The maximum gap near the Fermi level should be 1.364 eV, within 0.100 eV. Candidates: 13 zinc-doped crystals, calculated in turn with PBEsol in the unnamed plane-wave code.

The candidates and their distances to the site's neighbours, as found in earlier calculations, are as follows.

```
candidate    crystal structure                             defect  mean distance to neighbours (Å)
BaInBO3F2                P-62c         Zn-doped, cell of 48 atoms                            1.815
CdCu2SiS4               Pmn2_1         Zn-doped, cell of 32 atoms                            2.358
InTe                         –  Zn-doped, sheet, cell of 36 atoms                            2.631
Mg2AlAgTe4               I-42m         Zn-doped, cell of 40 atoms                            2.625
CdHgS2                  Pna2_1         Zn-doped, cell of 32 atoms                            2.346
LiSiBO4                    I-4         Zn-doped, cell of 35 atoms                            1.867
TaInO4                    P2/c         Zn-doped, cell of 24 atoms                            2.114
Al3Ga2InP6                  Cm         Zn-doped, cell of 36 atoms                            2.348
CdCuAgSiSe4                I-4         Zn-doped, cell of 32 atoms                            2.523
LaAlO3                    Imma         Zn-doped, cell of 40 atoms                            2.001
ScAlIn2O6                   R3         Zn-doped, cell of 40 atoms                            2.078
AlAgTe2                  I-42d         Zn-doped, cell of 32 atoms                            2.670
Sc3Ga2InN6                  Cm         Zn-doped, cell of 24 atoms                            2.216
```

For zinc-doped crystals, earlier results link distance to the site's neighbours and maximum gap near the Fermi level: where the distance to the site's neighbours is larger, the maximum gap near the Fermi level is mostly smaller. This sets the order of the search.

Zn-doped CdCu2SiS4 is calculated first and gives 1.137 eV.

The result is too low. Moving to a smaller distance to the site's neighbours, Zn-doped CdHgS2 at 2.346 Å gives 0.410 eV.

The result for Zn-doped CdHgS2 moved away from the target, against the rule of thumb. Distance to the site's neighbours is not all that counts. The search continues. To bring the value up, Zn-doped Sc3Ga2InN6 is chosen for its smaller distance to the site's neighbours (2.216 Å). Result: 1.386 eV.

The result is close enough to 1.364 eV, and the search ends with this crystal.